At what pressure does the lattice parameter c of W3MoO12 (I4mm) come to 7.74 Å, within 0.01 Å? To answer this, we ran calculations with PBEsol in VASP at a sequence of settings. The calculations could only be carried out at 0, 3, 6 and 12 GPa, so the answer has to be read from these settings.

The first run, at 0 GPa, gave 7.88 Å. Since pressure usually shortens the lattice parameters, and the value found so far was too high, the search shifted to 3 GPa, where the result was 7.80 Å. Following a straight line through the previous two results, we expected to meet the target at about 5.2 GPa. The closest available setting, 6 GPa, gave 7.74 Å. This lies within the tolerance, so the search ended here after three runs.